## Finding a crystal of the required mean nearest-neighbour distance among crystals of three elements

Aim: find among 10 crystals of three elements one whose mean nearest-neighbour distance is 2.768 Å, within 0.040 Å. Candidates are run one by one with r2SCAN in the unnamed code. Below, for each candidate, is its mean atomic mass, which is known beforehand.

```
candidate,structure,mean atomic mass (u)
Sc2Si2B,I4/mmm,31.38
Zn4S3O,P6_3mc,46.71
MgHfSe3,R-3,87.94
TaW2C3,P-6m2,97.44
AuPtSn2,P-3m1,157.37
Ti4NiRh5,P4/mmm,76.47
MnSO4,Cmcm,25.17
Si2GeSn,P31m,61.88
YB2C2,P4/mbm,26.91
Ni4SiGe,P-6m2,55.91
```

The choice is steered by earlier results for crystals of three elements, in which mean atomic mass and mean nearest-neighbour distance mostly rise together, a higher mean atomic mass going with a larger mean nearest-neighbour distance.

A first run on TaW2C3 returns a mean nearest-neighbour distance of 2.202 Å.

Since that is too low, AuPtSn2 is run next for its higher mean atomic mass (157.37 u). It gives 2.757 Å.

This crystal meets the target of 2.768 Å, so no further candidates need checking.